Finding the biaxial strain in the (100) plane at which KNbO3 (Amm2) reaches a given band gap

The question is at which biaxial strain in the (100) plane the band gap of KNbO3 (Amm2) reaches 1.76 eV, within 0.01 eV. I answered it with revPBE calculations in ABINIT. Structure relaxation was done earlier, with PBEsol. Runs are possible only at -2.25, -1.5, -0.75 and 0 %.

The first run, at −1.5 %, gives 1.83 eV. The value lies above the target. To learn which way to go, a second run was made at 0 %, giving 2.03 eV. A linear estimate through the last two runs gives about −2.03 %. −2.25 % is the nearest setting there, with 1.76 eV. This meets the target of 1.76 eV within the tolerance, and the search stops after three runs.

All runs described above are listed below in the order they were made.

```
strain (%)  band gap (eV)
−1.5                 1.83
0                    2.03
−2.25                1.76
```